In this section I look for the biaxial strain in the (010) plane that brings the strain normal to the plane of AlGa2In2P5 (Cm) to -0.56 %, within 0.10 %, with calculations done in UPET 0.3.1 at the PET-OMat-S level. Only the settings -2, -1, +1 and +2 % were available for the runs.

A first run was made at +2 % and gave -1.08 %. Physics gives a clear hint here: a crystal that is stretched in a plane usually gets thinner across it. With the value too low, the next setting to try was +1 %, and it produced -0.57 %. As this falls within the allowed deviation from -0.56 %, the search stopped here, having taken two runs in total.